This search identifies, among 12 crystals that contain mercury, a crystal whose maximum zone-centre phonon frequency without LO shift equals 222 cm⁻¹ within 6 cm⁻¹, calculating one candidate at a time (PET-OMat-S+D3(BJ), UPET).

For guidance, the mean atomic mass of each candidate is listed:

```
candidate	structure	mean atomic mass (u)
HgSnSe2	Cm	119.3
CdHg3Br8	P-42m	112.8
CdHg3I8	P-42m	144.1
Hg6TeS5	P31m	124.3
HgPb3SeS3	Pm	124.7
Cd4HgS5	R3m	81.1
MgHgBr2Cl2	Cm	75.9
HgO	Pnma	108.3
Hg4Te2SeS	P-42m	146.1
CdHg4Te5	I-4m2	155.3
HgZnTe2	P3m1	130.3
CdHg3Cl8	P-42m	83.1
```

Earlier results for crystals that contain mercury show that a higher mean atomic mass mostly goes with a lower maximum zone-centre phonon frequency without LO shift, which guides the choice.

1. We start with CdHg3Cl8, whose maximum zone-centre phonon frequency without LO shift comes out as 268 cm⁻¹.
2. Since the value lies above the target, we turn to HgO, whose mean atomic mass is higher at 108.3 u. It gives 559 cm⁻¹.
3. Contrary to the rule of thumb, HgO moved the result away from the target. The mean atomic mass alone does not decide, and the search goes on. Since the value lies above the target, we turn to CdHg4Te5, whose mean atomic mass is higher at 155.3 u. It gives 147 cm⁻¹.
4. Joining the last two results by a straight line gives a mean atomic mass of about 146.7 u for the target. Hg4Te2SeS, with 146.1 u, is nearest and gives 220 cm⁻¹.

This is the crystal sought, found after four runs.